Let's find which of 11 films with (11-20) faces that contain tellurium reaches an electron affinity of 3.539 eV, within 0.040 eV. The electron affinity of each candidate comes from HSE06@PBE in GPAW, one at a time. The structures weren't relaxed again. They had been relaxed with PBE before. So before starting, here is the band gap of each candidate, as found in earlier calculations.

```
candidate            crystal structure                    film  band gap (eV)
SnPbTeSe(11-20)                    R3m                   8.9 Å            1.3
GeSnTeSe(11-20)                    R3m                   4.2 Å            1.5
MgZnCdTe3(11-20)                  P3m1                   4.5 Å            3.0
MgCd2Te3(11-20)                   P3m1                   4.7 Å            2.9
Y2Te2O(11-20)                    P-6m2                   4.0 Å            1.7
Al2TeC(11-20)                      R3m                   5.5 Å            0.9
Ge2SnTeSe2(11-20)                 P3m1                   4.2 Å            1.5
Cd3Hg3Te2Se4(11-20)                  –  7 Å, Se at the surface            1.3
Cd3Te2Se(11-20)                   P3m1                   9.2 Å            1.9
MgZnTe2(11-20)                    P3m1                   8.9 Å            3.0
ZnCd2Te3(11-20)                   P3m1                   6.9 Å            2.2
```

The choice is guided by earlier results for films with (11-20) faces that contain tellurium, in which a larger band gap mostly came with a smaller electron affinity.

So we try MgZnCdTe3(11-20) first, and the electron affinity is 3.022 eV.

The result is below the target, so we pick a crystal with a smaller band gap, namely ZnCd2Te3(11-20) at 2.2 eV, and get 3.557 eV.

This is close enough to the target of 3.539 eV, so the search can stop with this crystal.